Finding the biaxial strain in the (0001) plane that gives Ga2CS (P3m1) a specified density

The task is to find the biaxial strain in the (0001) plane at which the density of Ga2CS (P3m1) reaches 4.30 g/cm³, within 0.01 g/cm³. This is answered by calculations with PBE in GPAW. A run may be performed at each of the settings 0, +1, +2 and +3 %, but at no other setting.

The first run, at +1 %, gives 4.44 g/cm³. The current value is too high. It is known that stretching a crystal usually lowers its density, so the search continues with +2 %, which yields 4.37 g/cm³.

A straight line through the last two runs reaches the target at about +3.0 %. The nearest available setting is +3 %, which gives 4.31 g/cm³. This result is acceptable within the tolerance, which ends the search.